Finding the pressure that gives CuPd (CsCl type) a target maximum zone-centre phonon frequency without LO shift

The question is at which pressure the maximum zone-centre phonon frequency without LO shift of CuPd (CsCl type) reaches 242.50 cm⁻¹, within 2.00 cm⁻¹. I answered it with r2SCAN calculations in VASP 6.6.1. Keep in mind that I can only compute at 0, 4, 8, 12 and 16 GPa.

First I tried 0 GPa. That gives 215.14 cm⁻¹. A run at one limit of the range gave a value that is too low. The search can only move inward from there. Next comes 4 GPa, with a result of 224.96 cm⁻¹. From a linear estimate on the last two runs, the target should be at about 11.1 GPa. I went with 12 GPa, the nearest option, and it gives 242.39 cm⁻¹. 12 GPa meets the target with 242.39 cm⁻¹, so I stopped there after three runs.